The aim is to find the pressure at which Sc (hcp) attains a Fermi velocity of 2.445 ×10⁵ m/s, to within 0.010 ×10⁵ m/s. Calculations with PBE in ABINIT provide the answer. Runs are available at 0, 1.5, 3 and 6 GPa and at no other settings.

We begin at 0 GPa and obtain 2.298 ×10⁵ m/s.

The initial run, at the extreme setting, undershoots. Since nothing lies further out, the search continues inward with 3 GPa, which returns 2.443 ×10⁵ m/s.

This is within the tolerance of the target value, so the search ends.